At which biaxial strain in the (0001) plane does the volume per atom of GaInO3 (R3c) hit 11.04 Å³, within 0.03 Å³? We find out by running WC calculations in SIESTA. The choice is restricted to the settings we can actually run, which are -1.5, 0, +1.5 and +3 %.

At 0 %, the first result is 11.23 Å³.

So far the result is too high. We know that stretching a crystal usually gives it more volume, so that points to -1.5 % as the next setting. It gives 11.04 Å³. That is inside the tolerance, so the search stops here after two runs.